## Searching crystals that contain tantalum for a chosen Debye temperature

This search goes through 12 crystals that contain tantalum to find one with a Debye temperature of 344.2 K, within 10.0 K. The Debye temperature is calculated with PBEsol in the unnamed plane-wave code, one candidate at a time.

Earlier calculations give the mean nearest-neighbour distance of each candidate, listed in the table below.

| candidate | mean nearest-neighbour distance (Å) |
|---|---|
| TaW2Si6 (Fmmm) | 2.62 |
| HfTa2C3 (P-3m1) | 2.24 |
| Ta2WMo3 (P4/mmm) | 2.74 |
| TaCo2N3 (C2/m) | 2.02 |
| Ta3Co2Cu (P4/mmm) | 2.65 |
| TaNb2VC4 (I-4m2) | 2.17 |
| TaNb2Ru3 (P4/mmm) | 2.70 |
| TaNbN (P3m1) | 2.15 |
| Ta2SiGe (Pmmm) | 2.60 |
| TaNb2W5 (I4/mmm) | 2.76 |
| TaNbW2 (F-43m) | 2.78 |
| TaNbPd2 (Pmma) | 2.68 |

Here a trend helps: among crystals that contain tantalum, a larger mean nearest-neighbour distance mostly goes with a lower Debye temperature, according to earlier results. This guides which candidate to try next. The first candidate is HfTa2C3, and its Debye temperature comes out as 587.4 K. Because the result is too high, we choose TaNb2Ru3, whose mean nearest-neighbour distance of 2.70 Å is larger. Its result is 319.8 K. Using a straight line through the two latest results, the estimate is a mean nearest-neighbour distance of about 2.66 Å. Of the candidates left, Ta3Co2Cu (2.65 Å) is closest, and its result is 292.8 K. This time the rule of thumb did not hold: Ta3Co2Cu took us further from the target. Clearly the mean nearest-neighbour distance is not the only factor, so we go on. Because the result is too low, we choose Ta2SiGe, whose mean nearest-neighbour distance of 2.60 Å is smaller. Its result is 341.5 K. Here we have found the crystal we wanted, after four runs.